The effective electron mass of AlGa2B3N6 (R3) depends on the pressure. We seek the setting that gives 0.414 mₑ, within 0.009 mₑ, using calculations with rev-vdW-DF2 in VASP. The search is restricted to the settings at which runs can be performed, namely 0, 1.5, 3 and 6 GPa.

The calculation at 6 GPa, our starting point, gives 0.341 mₑ.
The first run was placed at one end of the range of settings, and its result came out too low. Only settings on one side are left to try, so the search moves to 1.5 GPa, which gives 0.460 mₑ.
A linear estimate from the last two results places the target near 3.2 GPa. We therefore run at 3 GPa, the nearest setting available, and obtain 0.415 mₑ.
This lies within the tolerance of the target, and the search ends here after three runs.